We want to find the biaxial strain in the (110) plane at which the Fermi velocity of InAg3 (Cu3Au type) reaches 12.37 ×10⁵ m/s, within 0.01 ×10⁵ m/s. To answer this, we run PBE calculations in FLEUR. All structures had first been relaxed with PBEsol, and the calculations were then done on those structures. The settings open to us are limited to 0, +0.5, +1 and +1.5 %, so only these can be considered.

At 0 %, the first calculation yields 12.50 ×10⁵ m/s. Too high at the first, end-of-range setting. That leaves settings on one side only. The next, +0.5 %, gives 12.44 ×10⁵ m/s. A straight line through the last two runs reaches the target at about +1.08 %. The nearest setting available is +1 %, which gives 12.36 ×10⁵ m/s. The result is within the tolerance of the target value, so no further runs are needed. In total the search took three runs.

All runs described above are summarised in the next table, in the order in which they were made.

\begin{tabular}{lr}
\hline
strain (\%) & mean Fermi velocity (×10⁵ m/s) \\
\hline
0 & 12.50 \\
0.5 & 12.44 \\
1 & 12.36 \\
\hline
\end{tabular}